Using r2SCAN in the unnamed code, we searched for the strain along [001] under uniaxial stress at which the maximum zone-centre phonon frequency without LO shift of SrCu2O2 (I4_1/amd) came to 594.37 cm⁻¹, within 2.00 cm⁻¹. Runs were possible only at the settings -2, -1, 0, +1 and +2 %, so the calculations were limited to these values.

The first setting tried was 0 %, and the result was 608.71 cm⁻¹. The value was above the target. Since one run could not show the direction, a second run was made at +1 %, which gave 600.75 cm⁻¹.

A linear estimate based on the last two runs gave about +1.8 %. The run at the nearest available setting, +2 %, gave 593.17 cm⁻¹. The result was within the tolerance, and the search ended here after three runs.